Target: a mean nearest-neighbour distance of 1.8531 Å for MgSiO3 (Cmcm), within 0.0005 Å. Setting: strain along [100] under uniaxial stress. Method: CHGNet 0.3.0 in the chgnet package. Runs can be done only at -1.2, 0, +1.2 and +2.4 %, and at no other settings.

The first run, at +1.2 %, gives 1.8599 Å. The value so far is too high. Since stretching a crystal usually moves its atoms apart, the next run uses 0 %, which gives 1.8561 Å.

By a linear estimate from the last two points, the target sits at about -0.9 %. The run at -1.2 %, the closest available, gives 1.8532 Å. This result is within tolerance, and the search is done.